**Search over biaxial strain in the (001) plane for a chosen density of La2FeCoSi2 (P-4m2)**

For La2FeCoSi2 (P-4m2), the biaxial strain in the (001) plane that gives a density of 6.63 g/cm³, within 0.01 g/cm³, is sought with PBEsol calculations in Quantum ESPRESSO 7.5. The search is limited to runs at -2.25, -1.5, -0.75 and 0 %.

Starting at 0 % gives 6.50 g/cm³. It is known that stretching a crystal usually lowers its density. With the current value too low, the next setting is -0.75 %, giving 6.55 g/cm³. The last two runs, joined by a straight line, point to about -1.95 %. -2.25 % is the closest available and gives 6.63 g/cm³. The result lies within tolerance, and the search is complete after three runs.